# FeCo2 (I4/mmm): density of states near the Fermi level against thickness of a film with (001) faces

We search for the thickness of a film with (001) faces that brings the density of states near the Fermi level of FeCo2 (I4/mmm) to 1.294 states/eV per atom. The tolerance is 0.003 states/eV per atom. All runs use PBEsol in Quantum ESPRESSO. Calculations can be done for 5.3, 10.6, 15.9 and 21.3 Å and for no other setting.

A run at 15.9 Å comes first. It gives 1.113 states/eV per atom. The value is below the target. The direction is not yet known, so a second run follows at 21.3 Å. It gives 1.030 states/eV per atom. Wrong direction. The next run goes to the other side, at 5.3 Å, and yields 1.292 states/eV per atom. The tolerance is met, so the search ends. It took three runs in total.